# Finding the share of Ba replaced by Sr that gives BaNiO2 (Cmcm) a chosen lattice parameter b

For BaNiO2 (Cmcm), we look for the share of Ba replaced by Sr that gives a lattice parameter b of 9.202 Å within 0.040 Å. The lattice parameter b is calculated with SevenNet-l3i5, using SevenNet. Runs can be done at 0, 25, 50, 75 and 100 %, and at no other setting.

We start at 100 %. The result is 8.733 Å.
The result of the first run, made at the edge of the range of settings, was below the target. This leaves settings on one side only. Of these, 50 % is run next, with the result 9.211 Å.
No further runs are needed, because this value is within the tolerance. In total, the search took two runs.